Finding the strain along [1-100] under uniaxial stress that gives BN (P6_3/mmc) the wanted volume per atom

Question: which strain along [1-100] under uniaxial stress brings the volume per atom of BN (P6_3/mmc) to 8.61 Å³, within 0.01 Å³? We use LDA calculations in SIESTA to find out. Only the settings 0, +0.5, +1 and +1.5 % can be used for the runs.

First we calculate at 0 %. This gives 8.55 Å³. The value so far is too low. Since stretching a crystal usually gives it more volume, we move to +0.5 %. It gives 8.58 Å³. From the last two runs, a straight line points to about +1.00 %. We use +1 %, the nearest available setting. The result is 8.61 Å³. We are close enough to 8.61 Å³ now, so we stop. In total we made three runs.